Which of 13 crystals that contain tin has a mean nearest-neighbour distance of 2.2277 Å, within 0.0300 Å? Candidates are calculated one at a time with SevenNet-l3i5 in SevenNet 0.13.0. Known values of mean atomic mass for each candidate are given in the table.

```
candidate              mean atomic mass (u)
CdSnO3 (C2/m)                         55.82
Cu3AuSn4 (P-3m1)                     107.81
Ge3Sn (P-4m2)                         84.15
FeCu2SnSe4 (I-42m)                    77.19
Ni9Sn2Sb (I4/mmm)                     73.95
Sn8Te3Se3S2 (Pmm2)                   102.09
BaSn3Pb2O9 (P4/mmm)                   70.12
Zn2CdSnO4 (C2/m)                      53.23
SiGeSnN4 (I2_12_12_1)                 39.35
Mg4ZnSnO6 (P2/m)                      31.44
HfSi2SnO8 (Cmm2)                      40.11
Si4Ge3Sn (Pmm2)                       56.12
MgZn2SnO4 (C2/m)                      42.22
```

Among crystals that contain tin, a higher mean atomic mass has mostly gone together with a larger mean nearest-neighbour distance in earlier results, and the choice was made accordingly.

The first calculation is for Mg4ZnSnO6 and gives 2.1445 Å. Since the value is too low, the next candidate should have a higher mean atomic mass. SiGeSnN4 (39.35 u) is chosen and gives 1.8170 Å. The result for SiGeSnN4 moved away from the target, against the rule of thumb. The mean atomic mass therefore does not determine the result alone. Since the value is too low, the next candidate should have a higher mean atomic mass. BaSn3Pb2O9 (70.12 u) is chosen and gives 2.2396 Å. With this result the search is complete: this crystal is the one required.